The target is a mean nearest-neighbour distance of 2.75 Å for SnSe2 (CdI2 type), within 0.01 Å, and the variable to adjust is the biaxial strain in the (0001) plane. Each run was a calculation with revPBE+D3(BJ) in VASP. Only a fixed set of settings was available for the calculations, namely -1.2, 0, +1.2 and +2.4 %, so the answer has to be one of these.

A first run was made at 0 %, and the result is 2.72 Å.

It is known that stretching a crystal usually moves its atoms apart. As the result up to this point was too low, this pointed towards +2.4 %, which gave 2.75 Å.

This is within the tolerance, so the search ended here.